The task is to find, among 12 films with (11-20) faces that contain nitrogen, a crystal whose ionisation energy is 3.40 eV within 0.09 eV. The calculations use PBE in Quantum ESPRESSO 7.5. They are done one candidate at a time.

The mean nearest-neighbour distance of every candidate is known from earlier calculations. Here they are.

```
candidate,crystal structure,film,mean nearest-neighbour distance (Å)
AlN(11-20),wurtzite,7.8 Å,1.8497
Sc2AlInN4(11-20),P3m1,3.5 Å,1.9427
Ca2NF(11-20),R-3m,7.1 Å,2.2930
ScGaN2(11-20),P3m1,6.8 Å,1.9449
CdGeN2(11-20),R3m,10.0 Å,1.9258
GaAlN2(11-20),P3m1,4.8 Å,1.8539
Sc3AlN4(11-20),R-3m,7.8 Å,2.0793
Al5Ga2N7(11-20),–,"11 Å, Ga at the surface",1.8815
In3AsPN(11-20),P3m1,8.1 Å,2.3616
SrZn2N2(11-20),P-3m1,7.1 Å,2.1473
Al2PN(11-20),P3m1,5.2 Å,1.9750
AlGa2N3(11-20),P3m1,6.4 Å,1.8719
```

The trend holds within films with (11-20) faces that contain nitrogen. Earlier results link a larger mean nearest-neighbour distance to a lower ionisation energy in most cases. So the mean nearest-neighbour distance guides the choice.

Starting with Ca2NF(11-20), we obtain 2.90 eV. The last result is too low. So the next candidate has a smaller mean nearest-neighbour distance: Sc3AlN4(11-20), at 2.0793 Å. It gives 3.38 eV. Sc3AlN4(11-20) meets the target, with 3.38 eV. The search took two runs.